For Si7Ge3 (R3m), the pressure was sought at which the density equalled 3.453 g/cm³ to within 0.010 g/cm³. The runs used MACE-MPA-0 in MACE. Calculations could be carried out only at 0, 1.5, 3 and 6 GPa.

A first calculation was made at 0 GPa. The result was 3.240 g/cm³. The current value was too low, and pressure raises the density. Accordingly, 3 GPa was chosen as the next setting. Its run gave 3.351 g/cm³. From the last two runs, a linear estimate placed the target near 5.8 GPa. The nearest available setting, 6 GPa, gave 3.448 g/cm³. The tolerance was met at this point, and the search ended.